# Finding a crystal with a set volume per atom among crystals of three elements

Which of 13 crystals of three elements has a volume per atom of 14.3 Å³, within 0.2 Å³? The volume per atom is calculated with PW91 in SIESTA, one candidate at a time.

Already available for every candidate is its mean atomic mass:

| candidate | structure | mean atomic mass (u) |
|---|---|---|
| NiCu9Pt2 | P4/mmm | 85.06 |
| Ta3Nb2Ru3 | R-3m | 128.98 |
| HfNiSi | half-Heusler | 88.42 |
| Zn2TeSe | P3m1 | 84.33 |
| ZnCdO2 | Pmc2_1 | 52.45 |
| Ni2AuSn | Amm2 | 108.27 |
| CuAgHg | Imma | 124.00 |
| TiAl2Rh | P4/mmm | 51.19 |
| InCuO2 | R-3m | 52.59 |
| NaTiO3 | P4mm | 23.77 |
| BaTiO3 | P4mm | 46.64 |
| VAlC2 | R-3m | 25.49 |
| MgZn2N2 | P-3m1 | 36.62 |

Among crystals of three elements, a higher mean atomic mass has mostly gone with a larger volume per atom in earlier results, and the search uses this.

Starting with BaTiO3, the volume per atom comes out at 13.3 Å³.

Since that is too low, InCuO2, with a higher mean atomic mass of 52.59 u, is next. Result: 14.4 Å³.

This crystal matches the target value 14.3 Å³, so the search stops after two runs.